The aim is to locate the pressure for which the lattice parameter a of AlB2N3 (Cmc2_1) comes to 2.687 Å within 0.002 Å, using r2SCAN in VASP. Runs are only possible at 0, 4, 8, 12 and 16 GPa, so the answer has to come from one of those settings.

Starting at 0 GPa, the calculation yields 2.723 Å. The value so far is too high, and since pressure usually shortens the lattice parameters, the next setting to try is 8 GPa, which gives 2.699 Å. A straight line through the last two runs reaches the target at about 12.0 GPa. The nearest available setting is 12 GPa, which gives 2.687 Å. That meets the target within the tolerance, so we can stop here.